### A search over crystals that contain antimony for a set density

This example searches among 11 crystals that contain antimony. The goal is a density of 7.6 g/cm³, within 0.1 g/cm³. Each run calculates one candidate with LDA in SIESTA 5.4.2. For every candidate we already know the mean atomic mass. The table gives it.

| candidate | mean atomic mass (u) |
|---|---|
| NiSnSb2 (R3m) | 105.23 |
| Al3Ga3Sb2As3P (Cm) | 65.78 |
| Al2In4Sb4PN (P-4m2) | 87.11 |
| AlIn3SbP3 (Amm2) | 73.27 |
| GaAlSb2 (R3m) | 85.06 |
| MnNiSb (half-Heusler) | 78.46 |
| BiSbTe3 (Immm) | 142.71 |
| ScSb3Te5S (R3m) | 108.03 |
| AlGa2InSb4 (Pmm2) | 96.04 |
| GaB2Sb3 (P3m1) | 76.10 |
| AlIn4Sb2As3 (R3m) | 95.45 |

Among crystals that contain antimony, a higher mean atomic mass mostly goes with a higher density. This is known from earlier results, and it guides our choice.

The first candidate is GaAlSb2. Its density comes out as 5.0 g/cm³.

The value falls short of the target. Next is ScSb3Te5S, with a higher mean atomic mass, namely 108.03 u. The calculation gives 6.2 g/cm³.

A straight line through the last two results puts the target at a mean atomic mass of about 134.83 u. Of the crystals left, BiSbTe3 comes nearest, with 142.71 u. It gives 7.5 g/cm³.

This crystal meets the target of 7.6 g/cm³. We stop after three runs.